# Finding the wanted Debye temperature among crystals of the Cu3Au type that contain palladium

You want to know which of 13 crystals of the Cu3Au type that contain palladium comes to a Debye temperature of 407 K, give or take 8 K. I work through them one at a time with MACE-MPA-0 in MACE.

For each candidate, the mean atomic mass is already known. The table gives it.

```
candidate  mean atomic mass (u)
Ag3Pd                     107.5
MnPd3                      93.5
Au3Pd                     174.3
Cu3Pd                      74.3
Ni3Pd                      70.6
PdMo3                      98.6
Cd3Pd                     110.9
Pd3Pt                     128.6
VPd3                       92.6
AlPd3                      86.6
Pd3Ru                     105.1
PdPt3                     172.9
PdIr3                     170.8
```

The choice follows a trend from earlier results for crystals of the Cu3Au type that contain palladium: a higher mean atomic mass mostly comes with a lower Debye temperature.

My first calculation is for PdPt3 and gives 238 K. The value is too low. Next is VPd3, with a lower mean atomic mass of 92.6 u, and it gives 405 K. That is within the tolerance, so this is the crystal the search was for.